Among 10 crystals that contain indium, we look for one whose elastic constant C13 equals 110 GPa, within 4 GPa, calculating one candidate after another with PET-MAD-S 1.6 in UPET 0.3.1.

From earlier calculations, the mean nearest-neighbour distance of every candidate is already known:

```
candidate           mean nearest-neighbour distance (Å)
GaInBiSb (R3m)                                   2.7710
YSc2InAs4 (I4/mmm)                               2.8187
InBN2 (R3m)                                      1.7036
Y3Al2InN6 (P3m1)                                 2.0689
AlIn2Sb3 (I-4m2)                                 2.7555
GaInBiP (P3m1)                                   2.6012
Lu2InN3 (I4/mmm)                                 2.3313
LuGaIn2O6 (R3)                                   2.0505
GaInTeSe (P3m1)                                  2.6831
Na2InBr2Cl (P3m1)                                2.9710
```

The search draws on earlier results for crystals that contain indium, which show that a larger mean nearest-neighbour distance mostly comes with a lower elastic constant C13. For the first candidate, InBN2, the calculation yields an elastic constant C13 of 122 GPa. Since the value is too high, the next choice is LuGaIn2O6, with a larger mean nearest-neighbour distance of 2.0505 Å. The calculation returns 114 GPa. The search therefore ends with this crystal as the one sought.